# Finding the biaxial strain in the (001) plane that gives GeO2 (rutile) a desired density

At which biaxial strain in the (001) plane does the density of GeO2 (rutile) come to 6.07 g/cm³, within 0.01 g/cm³? We settle this by calculations with rigid-ion Morse in LAMMPS 22 Jul 2025. Calculations are available only at the following settings: 0, +0.5, +1 and +1.5 %.

A first calculation at 0 % yields 6.16 g/cm³. The value so far is too high. Since stretching a crystal usually lowers its density, the next setting to try is +0.5 %, which gives 6.12 g/cm³. A straight line through the last two runs reaches the target at about +1.12 %. The nearest available setting is +1 %, which gives 6.07 g/cm³. Since this agrees with 6.07 g/cm³ within the tolerance, the search is complete after three runs.